The question for ZnTe (zinc blende) is at which pressure its minimum direct gap reaches 1.986 eV, within 0.020 eV. We answer it with G0W0@PBE calculations in ABINIT. Structural relaxation was done separately and earlier, with PBE. The settings available for runs are 0, 1, 2 and 4 GPa, and only those.

Starting point: 4 GPa, which gives 2.184 eV. Too high at the very first setting, which was already at the edge of the range. So the search can only continue on one side, and 2 GPa is the next stop. It returns 1.984 eV. Close enough to the target of 1.986 eV, so we are done after two runs. For the record, an interpolation between runs puts exactly 1.986 eV at about 2.02 GPa.